# Search over pressure for a target mean nearest-neighbour distance in CoIrRu (P3m1)

This entry records the search for the pressure at which the mean nearest-neighbour distance of CoIrRu (P3m1) reaches 2.5347 Å, within 0.0020 Å. Each run is a PBEsol calculation performed in the unnamed code. Calculations are available only at the following settings: 0, 3, 6 and 12 GPa.

Starting at 0 GPa, the value obtained is 2.5546 Å. So far the result is too high. It is known that pressure usually brings the atoms closer together. The search therefore moves to 3 GPa, which yields 2.5448 Å. A linear estimate based on the last two results places the target near 6.1 GPa. The closest setting that can be used is 6 GPa, and it yields 2.5356 Å. This is close enough to the target of 2.5347 Å to satisfy the tolerance. The search therefore ends, having required three runs.